**Choice of number of layers for a set electron affinity of PbO (P4/nmm)**

This entry seeks the number of layers at which PbO (P4/nmm) has an electron affinity of 1.71 eV. A deviation of 0.04 eV is accepted. The runs use r2SCAN+rVV10 in the unnamed plane-wave code. Each run must use one of the settings 1, 2, 3 and 4 layers.

A first calculation at 4 layers yields 2.61 eV. The first setting tried was the outermost one available. The value it produced was too high. Only one direction is left open. The next run uses 2 layers and returns 2.22 eV. The trend is right but incomplete. The run at 1 layer, further along, gives 1.73 eV. The tolerance is met. The search is complete after three runs.